# Screening crystals of three elements by formation energy

Among 10 crystals of three elements, we want one whose formation energy is −0.4174 eV/atom, within 0.1000 eV/atom. The formation energy is calculated for each candidate in turn, with PBE in CP2K. For each candidate, the mean nearest-neighbour distance from earlier calculations is listed below.

```
candidate          mean nearest-neighbour distance (Å)
HfTiO4 (Pmmm)                                   2.0128
Hf2CN (P-3m1)                                   2.2810
Si2GeSn (Cm)                                    2.4800
WTeO6 (R-3)                                     1.9170
Hf2GeN4 (P2_1/m)                                1.9558
CoPt2Si6 (I4/mmm)                               2.4173
AlAsS4 (Cmmm)                                   2.4037
HfTiO4 (Cmmm)                                   2.0014
IrRuSi4 (R-3m)                                  2.4739
HfTiC2 (P-6m2)                                  2.2137
```

Earlier results for crystals of three elements show that a larger mean nearest-neighbour distance mostly goes with a higher formation energy. We use that to guide the choice.

Our first run is on Hf2CN, which gives −1.3642 eV/atom.

Since the value is too low, we try IrRuSi4, which has a larger mean nearest-neighbour distance of 2.4739 Å. Result: −0.3498 eV/atom.

That matches the target of −0.4174 eV/atom, and the search ends with this crystal.